Among 10 crystals of three elements, we seek one whose longitudinal speed of sound equals 3.140 km/s within 0.100 km/s, evaluating the candidates one after another with PET-MAD-S 1.6 in UPET 0.3.1. Values of the volume per atom from earlier calculations are available for all candidates and appear in the table that follows.

```
candidate  structure  volume per atom (Å³)
Si3Ge4Sn3        R3m                25.471
Ta2NbN3        P-62c                11.492
Al5As2P3        Imm2                21.449
CuAsF4          Cmmm                13.552
CuAu2Sn3        C2/m                21.517
GaAlP2        Pmn2_1                20.435
AuPtSn8         C222                24.831
LaIn2Sn       P4/mmm                26.659
Ge5SnN8           Pm                13.010
Ge4SeS7          R3m                19.896
```

Since earlier results for crystals of three elements show a larger volume per atom mostly accompanying a lower longitudinal speed of sound, the search among them relied on this tendency. The first candidate is Al5As2P3, whose longitudinal speed of sound comes out as 6.751 km/s. The result is above the target, so LaIn2Sn, with a larger volume per atom of 26.659 Å³, is calculated next and gives 3.171 km/s. This crystal therefore meets the target of 3.140 km/s, which completes the search after two runs.